The aim is to identify which of 11 crystals of three elements has a mean nearest-neighbour distance of 2.4528 Å, within 0.0300 Å. The mean nearest-neighbour distance is calculated for one candidate at a time with PET-MAD-S 1.6 in UPET.

Known values of the mean atomic mass for all candidates are given in the following table.

| candidate | structure | mean atomic mass (u) |
|---|---|---|
| K3TeF | Pm-3m | 53 |
| Sn4TeSe3 | Pm-3m | 105 |
| Cs2SnF6 | P-3m1 | 55 |
| TaCu3Te4 | P-43m | 110 |
| NaAgCl2 | R-3m | 50 |
| ZnSnP2 | I-42d | 62 |
| Nb3Ru2N5 | R-3m | 55 |
| TiTeO4 | Cmmm | 40 |
| ZrTiS4 | Pc | 45 |
| TiSi4C5 | I-4m2 | 22 |
| NaSbN2 | I-42d | 43 |

In earlier results for crystals of three elements, the mean atomic mass and the mean nearest-neighbour distance mostly rise together: a higher mean atomic mass goes with a larger mean nearest-neighbour distance. This trend is used in selecting the next candidate.

A first calculation for NaAgCl2 gave a mean nearest-neighbour distance of 2.7967 Å. As the last result is too high, TiSi4C5, with a lower mean atomic mass (22 u), was calculated next and gave 1.9010 Å. A straight line through the last two results put the target at a mean atomic mass of about 39 u. Of the remaining candidates, TiTeO4 came nearest (40 u) and gave 2.0064 Å. To bring the value up, the next pick had a higher mean atomic mass. It was ZrTiS4, whose mean atomic mass was 45 u, and the result was 2.4537 Å. This is within the tolerance of the target, so this crystal is the one sought, and the search was ended after four runs.